### Which strain along [110] under uniaxial stress brings the density of Ba2ZrTiO6 (P4/mmm) to a set value?

We look for the strain along [110] under uniaxial stress that brings the density of Ba2ZrTiO6 (P4/mmm) to 6.22 g/cm³, with a tolerance of 0.01 g/cm³. Each run uses PBEsol in Quantum ESPRESSO. You can run the calculation only at -1.5, -0.75, 0, +0.75 and +1.5 %.

The first run, at 0 %, gives 6.19 g/cm³. The current value is too low. From physics we know that stretching a crystal usually lowers its density, so -0.75 % is the sensible next choice. It yields 6.22 g/cm³. With this result the search is complete.